### Screening crystals of space group C2/m for a target maximum zone-centre phonon frequency without LO shift

To find a crystal among 11 crystals of space group C2/m with a maximum zone-centre phonon frequency without LO shift of 1019.58 cm⁻¹ (within 70.00 cm⁻¹), candidates were calculated one after another at the HSE06 level using the unnamed code. From earlier calculations, the mean nearest-neighbour distance is available for all candidates. These values are listed below.

```
candidate,mean nearest-neighbour distance (Å)
SrC2,1.75
WAs2,2.52
Al5Ag,2.85
BaW2O6,1.98
CaC2,1.68
MgC2,1.57
Y2C3N6,1.42
NbW4Mo,2.74
AlWO4,1.90
VMoSi4,2.55
Sc2Ge2O7,1.80
```

Among crystals of space group C2/m, a larger mean nearest-neighbour distance has mostly gone with a lower maximum zone-centre phonon frequency without LO shift in earlier results, and the choice of candidates is guided by this. For the first candidate, AlWO4, the calculation gives 908.90 cm⁻¹. Since the result falls short of the target, we moved to a smaller mean nearest-neighbour distance and calculated SrC2 (1.75 Å), obtaining 1953.40 cm⁻¹. On a linear estimate from the two most recent results, the target corresponds to a mean nearest-neighbour distance near 1.88 Å. The closest remaining candidate is Sc2Ge2O7, at 1.80 Å. Its result is 1040.17 cm⁻¹. This matches the target of 1019.58 cm⁻¹ within the tolerance, so this crystal is the one in question.